Worked example: which pressure yields the wanted band gap for O (C2/m)

The task is to find the pressure that brings the band gap of O (C2/m) to 0.745 eV, within 0.020 eV. Each run is a calculation with rev-vdW-DF2 in Quantum ESPRESSO. The allowed settings are 0, 1.5, 3, 4.5 and 6 GPa, and no others.

The first run is at 0 GPa. It gives 1.101 eV. The first setting lies at the end of the range. Its value is too high. So the search continues on the one side that is left, with 1.5 GPa. This gives 0.956 eV.

We draw a straight line through the last two results. It meets the target near 3.7 GPa. We run at 3 GPa, the closest setting, and get 0.846 eV. A linear estimate from the last two runs gives about 4.4 GPa. The nearest setting we can use is 4.5 GPa. There the value is 0.751 eV. This is within the tolerance. The search ends here.